### Finding the pressure at which BaSe (rock salt) reaches a wanted maximum zone-centre phonon frequency without LO shift

At which pressure does the maximum zone-centre phonon frequency without LO shift of BaSe (rock salt) reach 116.3 cm⁻¹, within 0.4 cm⁻¹? We answer this with r2SCAN calculations in VASP. Runs can be performed at 0, 0.5, 1 and 1.5 GPa, but not at any intermediate setting.

At 0 GPa, the first result is 107.8 cm⁻¹. Our first choice was an extreme setting, and its result was too low. All remaining candidates therefore lie on one side, and 0.5 GPa comes next, with a result of 110.8 cm⁻¹.

The last two runs suggest, on a straight line, a setting of about 1.42 GPa. We use 1.5 GPa and get 116.5 cm⁻¹. This meets the target: at 1.5 GPa, the result is 116.5 cm⁻¹, after three runs.